### Pt2Si (I4/mmm): setting the density by pressure

Calculations with LDA, run in Quantum ESPRESSO 7.5, are used to find the pressure at which Pt2Si (I4/mmm) has a density of 15.63 g/cm³ to within 0.02 g/cm³. Only the following settings can be calculated: 0, 2.5, 5 and 7.5 GPa.

At 0 GPa, the first result is 15.46 g/cm³.

5 GPa is chosen next because the value is too low and pressure raises the density. It gives 15.77 g/cm³.

A linear estimate from the last two runs puts the target near 2.7 GPa. The closest setting available, 2.5 GPa, gives 15.62 g/cm³.

That is close enough to 15.63 g/cm³, and the search finishes here.

The table below gives every run, in chronological order.

| pressure (GPa) | density (g/cm³) |
|---|---|
| 0 | 15.46 |
| 5 | 15.77 |
| 2.5 | 15.62 |